### Finding a wanted band gap among crystals that contain chlorine

One candidate at a time, HSE06@PBE runs in GPAW look for a crystal among 10 crystals that contain chlorine with a band gap of 6.8 eV, within 0.2 eV. All crystal structures had been relaxed with another method, PBE+D3(BJ), before these runs.

Below, the mean atomic mass of each candidate, known in advance.

| candidate | structure | mean atomic mass (u) |
|---|---|---|
| Cs2CaH2Cl2 | P4/mmm | 54 |
| Hf2PS2Cl | Pm | 81 |
| BiCl3 | P-3 | 79 |
| YTaBr5Cl3 | P1 | 78 |
| Be2Br3Cl | Cm | 49 |
| CaCl2 | CdI2 type | 37 |
| CdHgCl4 | C2/m | 76 |
| AuBiCl4 | Cmmm | 91 |
| Ga2Te2ICl | P2/m | 93 |
| Mg2BrCl3 | Cm | 39 |

The choice is guided by earlier results for crystals that contain chlorine: a higher mean atomic mass has mostly come with a smaller band gap.

Ga2Te2ICl comes first. Its band gap is 2.3 eV. The result is too low. Next comes Be2Br3Cl, whose mean atomic mass is lower (49 u). It gives 6.7 eV. The result meets the target of 6.8 eV, which ends the search with this crystal.